## Search over strain along [11-20] under uniaxial stress for a target minimum direct gap in MgCdS2 (P3m1)

The following runs, performed with PBE0@PBE in GPAW, seek the strain along [11-20] under uniaxial stress that brings the minimum direct gap of MgCdS2 (P3m1) to 3.692 eV, with a tolerance of 0.005 eV. All structures used here were previously relaxed with PBEsol. Calculations are available only at the following settings: -3, -2, -1 and 0 %.

At -2 %, the initial calculation yields 3.628 eV.

This is below the target. Since a single run does not show which direction to take, a second run is made at -3 %. It gives 3.589 eV.

A straight line through the last two runs reaches the target at about -0.4 %. The nearest available setting is 0 %, which gives 3.691 eV.

This lies within the tolerance around the target of 3.692 eV, and the search ends after three runs.